PBE+D3(BJ) calculations in CP2K are run on 8 films with (11-20) faces that contain arsenic, one at a time, until one shows an electron affinity of 3.85 eV within 0.04 eV. The crystal structures had been relaxed with PBE before these calculations.

Each candidate's band gap is already available from earlier calculations, as shown here.

| candidate | crystal structure | film | band gap (eV) |
|---|---|---|---|
| In2BAs3(11-20) | P3m1 | 4.1 Å | 1.46 |
| Al3B3AsN5(11-20) | – | 9 Å, As at the surface | 1.46 |
| In4CdAs4S(11-20) | R3m | 6.5 Å | 0.74 |
| Al2AsP(11-20) | R3m | 11.9 Å | 1.14 |
| GaInAs2(11-20) | P3m1 | 8.4 Å | 1.15 |
| Ga2AsN(11-20) | P3m1 | 3.6 Å | 2.05 |
| Ga3SbAs2(11-20) | P3m1 | 8.4 Å | 0.88 |
| GaInSbAs(11-20) | R3m | 6.6 Å | 0.23 |

In earlier results on films with (11-20) faces that contain arsenic, the electron affinity was mostly smaller for those with a larger band gap. This trend guides the choice.

For Al2AsP(11-20), the first candidate, the calculated electron affinity is 4.46 eV.

The result lies above the target. A crystal with a larger band gap comes next, Ga2AsN(11-20) (2.05 eV), and gives 3.22 eV.

This is too low, so the next candidate has a smaller band gap: GaInAs2(11-20), at 1.15 eV. It gives 3.86 eV.

This crystal is the match, and the search concludes.